## Identifying a crystal with a set density among crystals that contain tellurium

We seek, among 11 crystals that contain tellurium, a crystal whose density equals 6.73 g/cm³ to within 0.10 g/cm³. Each candidate is computed in turn with MACE-MPA-0 in MACE. Each candidate's mean atomic mass, available beforehand, is tabulated below.

| candidate | mean atomic mass (u) |
|---|---|
| HgTe (P3_221) | 164 |
| AlNi2AgTe4 (I-42m) | 95 |
| Ba3SrTe4 (Pm-3m) | 126 |
| AgInTe2 (P-42_1m) | 119 |
| Ge2Sb2Te3S2 (Cm) | 93 |
| Pb8TeSe7 (C2/m) | 146 |
| Zn5TeSe2S2 (R3m) | 68 |
| ZnTe (P6_3mc) | 96 |
| SrCaTeS (R3m) | 72 |
| Ge4Bi3SbTe10 (Pm) | 129 |
| CdTe (NiAs type) | 120 |

The choice of candidates relies on a trend from earlier results for crystals that contain tellurium: a higher mean atomic mass mostly goes with a higher density.

The calculation for AlNi2AgTe4 comes first and returns 5.80 g/cm³. Since the value is too low, AgInTe2 is tried next, having a higher mean atomic mass of 119 u. It yields 6.69 g/cm³. The result matches the target of 6.73 g/cm³, so this crystal is the one sought.